Locating a target value of density among crystals that contain aluminium

The aim of this search is to identify, among 16 crystals that contain aluminium, one whose density equals 3.69 g/cm³ to within 0.20 g/cm³. Each candidate was calculated individually with VASP at the PBE level. Known values of mean atomic mass for the candidates are collected in the table below.

| candidate | mean atomic mass (u) |
|---|---|
| Al7CoW4 (Imm2) | 81.93 |
| ScAl2InN4 (Pmm2) | 33.72 |
| Sc2AlGa2N5 (I4mm) | 32.64 |
| AlAg5 (P2/m) | 94.39 |
| Al5GaP6 (P3m1) | 32.54 |
| La2AlGaO6 (C2/m) | 47.05 |
| AlGaS3 (R3c) | 38.58 |
| Al2Ga3InAs6 (Cm) | 68.96 |
| Al7Co (Cmmm) | 30.98 |
| SrZnAlSi2 (P3m1) | 47.23 |
| AlSb (WC type) | 74.37 |
| Al2O3 (R3m) | 20.39 |
| Al5Ga3As7P (Cm) | 56.22 |
| NbAlO4 (Imm2) | 30.65 |
| Hf5Al2C3 (R-3m) | 98.24 |
| MnZnAlCu (P4mm) | 52.71 |

Earlier results for crystals that contain aluminium show that those with a higher mean atomic mass mostly have a higher density, and this trend was used to guide the choice of candidates.

Starting with Al5GaP6, the calculated density is 2.59 g/cm³. As the result falls short of the target, we turned to La2AlGaO6, whose mean atomic mass is higher (47.05 u). The calculated value is 6.70 g/cm³. A linear estimate from the two most recent results places the target near a mean atomic mass of 36.42 u. The nearest remaining candidate is AlGaS3, with 38.58 u, which yields 3.54 g/cm³. This crystal is therefore the one sought, and the search ends here.